Which of 10 crystals of space group P3m1 reaches a maximum zone-centre phonon frequency without LO shift of 291.5 cm⁻¹ within 20.0 cm⁻¹? We answer this by calculating each candidate in turn with PBEsol in GPAW. The following table lists the mean atomic mass, known beforehand for every candidate.

| candidate | mean atomic mass (u) |
|---|---|
| ZnGeN2 | 41.51 |
| Zn2CdHgS4 | 71.50 |
| ZnBeSe2 | 58.08 |
| In2AsP | 83.88 |
| Al3SbP2 | 44.11 |
| CsTiTlCl6 | 66.43 |
| BaHfS3 | 82.40 |
| Cd6TeSe3S2 | 91.92 |
| Zn2HgTe2S | 103.10 |
| SrGaGeH | 57.75 |

Earlier results for crystals of space group P3m1 show that those with a higher mean atomic mass mostly have a lower maximum zone-centre phonon frequency without LO shift. This guides the choice of candidates.

Zn2HgTe2S comes first and gives 264.7 cm⁻¹.

The result falls short of the target. We therefore pick Cd6TeSe3S2, whose mean atomic mass is lower at 91.92 u, and obtain 285.4 cm⁻¹.

The search therefore ends with this crystal after two runs.